We look for an effective electron mass of 0.37 mₑ, within 0.01 mₑ, among 8 crystals of space group Pmm2. The candidates are calculated one after the other with LDA, run in CP2K. The crystal structures were relaxed beforehand with rev-vdW-DF2, a different method from the one used for these values.

The band gap of each candidate has been calculated before. These results are collected below.

```
candidate     band gap (eV)
Al3B5P8                0.64
In3B5N8                0.38
AlBP2                  0.39
AlBN2                  2.66
Y2GaBN4                0.38
SiH5CBrN2Cl2           1.13
Al3B5As8               0.57
Al2GaBN4               1.80
```

Earlier results for crystals of space group Pmm2 show that those with a larger band gap mostly have a larger effective electron mass. We use this to guide the choice.

First in line is SiH5CBrN2Cl2. The calculated effective electron mass is 0.28 mₑ. We are below the target, so the next crystal should have a larger band gap. Al2GaBN4 fits, with 1.80 eV, and gives 0.37 mₑ. This is within the tolerance of the target, so this crystal is the one we were looking for.